Calculations with GPAW 26.7.0 at the PBEsol level are applied to 10 crystals that contain barium, one at a time, to find a crystal whose band gap is 1.174 eV within 0.100 eV. The crystal structures used here had previously been relaxed with PBE.

Listed below is the known mean atomic mass of each candidate crystal.

```
candidate,mean atomic mass (u)
BaCaYBiO6 (F-43m),57.13
Ba2TaRuO6 (Fm-3m),65.27
BaCaTiSnO6 (I-4),44.00
BaAg2S2 (P-3m1),83.44
BaScAlB2O7 (R3),28.57
Ba3ZrTi2O9 (Cmmm),49.53
BaSrMg4Bi4 (P-3m1),115.81
BaCaZr2O6 (Cmmm),45.59
BaRu2As2 (I4/mmm),97.86
Ba2PbO4 (I4/mmm),77.98
```

For crystals that contain barium, earlier results show that the mean atomic mass and the band gap mostly move in opposite directions, with a higher mean atomic mass usually coinciding with a smaller band gap, and the search made use of this. Calculated first, BaCaYBiO6 has a band gap of 2.087 eV. Because the last value is too high, Ba2PbO4 is chosen next for its higher mean atomic mass of 77.98 u, yielding 1.214 eV. This crystal is therefore the one that was sought, and the search ended there.